Screening of crystals of space group Cm that contain phosphorus by maximum zone-centre phonon frequency without LO shift

One candidate at a time, GFN1-xTB calculations in tblite 0.8.0 are used to find which of 12 crystals of space group Cm that contain phosphorus reaches a maximum zone-centre phonon frequency without LO shift of 344.60 cm⁻¹, to within 4.00 cm⁻¹.

Values of bulk modulus for the candidates are known from earlier calculations and are given in the following table.

```
candidate,bulk modulus (GPa)
Al5As2P3,69
Al7As3P4,69
Al5GaAs2P4,68
Al3Ga2As2P3,66
Ga4SbAs2P,59
Ga5InAs5P,61
Al2Ga2InP5,71
Al4Ga4P7N,70
In5AsP4,64
In6SbAs3P2,56
Al4Ga4As3P5,65
B3AsPN,207
```

Earlier results for crystals of space group Cm that contain phosphorus show that those with a higher bulk modulus mostly have a higher maximum zone-centre phonon frequency without LO shift. This trend, which holds for crystals of space group Cm that contain phosphorus, was used to guide the choice.

1. First run, Ga4SbAs2P: maximum zone-centre phonon frequency without LO shift 301.48 cm⁻¹.
2. The value falls short of the target. A higher bulk modulus is chosen, that of Al4Ga4P7N (70 GPa), giving 415.32 cm⁻¹.
3. By the linear estimate, the bulk modulus should be about 63 GPa. Nearest among the remaining crystals: In5AsP4, 64 GPa, giving 344.95 cm⁻¹.

With this result the search ends, since this crystal is the one being looked for.